The question is at which biaxial strain in the (001) plane the volume per atom of AlAgSiS4 (I-4) reaches 22.62 Å³, within 0.01 Å³. We answer it with MACE-MPA-0 calculations in MACE. Only -0.5, 0, +0.5 and +1 % are possible settings for a run here.

At −0.5 % the result is 22.35 Å³.

The current value is too low, and stretching a crystal usually gives it more volume. So the next run uses +0.5 %. The result is 22.53 Å³.

A straight line through the last two runs reaches the target at about +1.00 %. The nearest available setting is +1 %, and it gives 22.62 Å³.

That lands within the tolerance around the target 22.62 Å³, and we stop.

For reference, the table collects all runs from above in the order they were carried out.

| strain (%) | volume per atom (Å³) |
|---|---|
| −0.5 | 22.35 |
| 0.5 | 22.53 |
| 1 | 22.62 |